This memo records a search for the biaxial strain in the (001) plane at which ScTaO4 (Cmmm) has a density of 6.63 g/cm³, within 0.02 g/cm³, using PBE in Quantum ESPRESSO 7.5. Only the settings -3.6, -2.4, -1.2 and 0 % can be run.

A first calculation at -2.4 % returns 6.86 g/cm³. The current value is too high. Since stretching a crystal usually lowers its density, the next run uses -1.2 %. It gives 6.75 g/cm³. A straight line through the last two runs reaches the target at about +0.1 %. The nearest available setting is 0 %, which gives 6.63 g/cm³. The target of 6.63 g/cm³ is met within tolerance, and the search stops here.